## Search over biaxial strain in the (001) plane for a target density in SiGe5 (Imm2)

The following runs, performed with Tersoff in LAMMPS, seek the biaxial strain in the (001) plane that brings the density of SiGe5 (Imm2) to 4.886 g/cm³, with a tolerance of 0.005 g/cm³. Calculations are available only at the following settings: -0.5, 0, +0.5 and +1 %.

Starting at −0.5 %, the value obtained is 4.918 g/cm³. So far the result is too high. It is known that stretching a crystal usually lowers its density. The search therefore moves to +0.5 %, which yields 4.854 g/cm³.

Linear estimation from the two latest results suggests a setting of about 0.00 %. The nearest one available, 0 %, returns 4.886 g/cm³. The deviation from the target is within the tolerance, and the search stops here.